The aim is to find, among 9 crystals of the NiAs type, one with a net spin moment per atom of 1.748 μB (tolerance 0.050 μB). Candidates are calculated one by one using PBE in VASP. Previous calculations supply the mean nearest-neighbour distance of each candidate, shown in the table that follows.

| candidate | mean nearest-neighbour distance (Å) |
|---|---|
| VSe | 2.613 |
| FeGe | 2.446 |
| MnPd | 2.706 |
| CrAs | 2.533 |
| FeSb | 2.570 |
| FeAs | 2.438 |
| MnBi | 2.875 |
| CoSe | 2.463 |
| TmSb | 3.150 |

Among crystals of the NiAs type, a larger mean nearest-neighbour distance has mostly gone with a larger net spin moment per atom in earlier results. The search used this as a guide.

The search begins with FeSb, whose net spin moment per atom comes out at 0.633 μB.

As the result falls short of the target, the next candidate has a larger mean nearest-neighbour distance. MnBi (2.875 Å) yields 1.754 μB.

The search ends with this crystal, whose result is within the tolerance.